**A target transverse speed of sound among crystals of four elements**

Calculations with SevenNet-0 in SevenNet are run on one candidate at a time to find which of 13 crystals of four elements has a transverse speed of sound of 2.9 km/s, within 0.1 km/s. The mean nearest-neighbour distance of each candidate, from earlier calculations, is listed below.

| candidate | structure | mean nearest-neighbour distance (Å) |
|---|---|---|
| TiNbRuMo | F-43m | 2.74 |
| AlGaInP3 | Cm | 2.41 |
| HfTi2MoO8 | C2/m | 2.00 |
| Lu3Si5N9O | Pbcm | 1.81 |
| In2GeSnO7 | Cm | 1.91 |
| TiTaNbCo9 | Amm2 | 2.54 |
| MnFe2CoB2 | Cm | 2.09 |
| MgZn3CdO5 | Cm | 2.02 |
| HfSi2GeO8 | Pmmm | 1.84 |
| Cs4GaB3Se12 | P1 | 2.45 |
| Ba2TiPbO6 | Amm2 | 2.15 |
| Hf2SiGeO8 | C2/m | 1.88 |
| CoAg2GeSe4 | Pmn2_1 | 2.42 |

Earlier results for crystals of four elements show that those with a larger mean nearest-neighbour distance mostly have a lower transverse speed of sound, which guides the choice.

Candidate one is CoAg2GeSe4: 1.4 km/s. Too low, so the search moves to a smaller mean nearest-neighbour distance and takes HfTi2MoO8, with 2.00 Å. The result is 3.6 km/s. By a linear estimate, the target corresponds to a mean nearest-neighbour distance of about 2.13 Å. Of the remaining candidates, Ba2TiPbO6 is closest at 2.15 Å. Its result is 2.9 km/s. The result is close enough to the target, and the search among crystals stops here.